This section describes a search for the share of B replaced by Al that brings the mean nearest-neighbour distance of BN (single layer) to 1.6241 Å, within a tolerance of 0.0200 Å. All runs used PET-OMAD-S in UPET. The setting can take only the values 0, 25, 50, 75 and 100 %, and no other values were available for the calculations.

The first run, at 0 %, gives 1.4457 Å. Because the first run was made at an extreme setting and its value came out too low, the search can move in one direction only. With 25 %, the result is 1.4958 Å. The linear estimate based on the last two runs is about 89 %. At 100 %, the nearest setting available, the result is 1.8014 Å. A straight line through the last two runs reaches the target at about 56 %. The nearest available setting is 50 %, which gives 1.5353 Å. Fitting a straight line to the last two points gives an estimate of about 67 %. The next run is at the nearest available setting, 75 %, and gives 1.6206 Å. With this, the target of 1.6241 Å is met within the tolerance, and the search is finished after five runs.